**Adjusting the strain along [001] under uniaxial stress to obtain a given density in NiPtGe2 (Pmc2_1)**

To find the strain along [001] under uniaxial stress for which the density of NiPtGe2 (Pmc2_1) is 10.848 g/cm³ (within 0.004 g/cm³), I ran a series of PBE calculations in VASP 6.6.1. Only -2, -1, 0, +1 and +2 % can be used as settings.

At 0 %, the first calculation yields 10.825 g/cm³.

The value so far is too low. Since stretching a crystal usually lowers its density, I moved to -1 %, which gave 10.850 g/cm³.

This falls within the tolerance, which ends the search after two runs.

Interpolated between the calculated points, the setting for exactly 10.848 g/cm³ is roughly -0.92 %.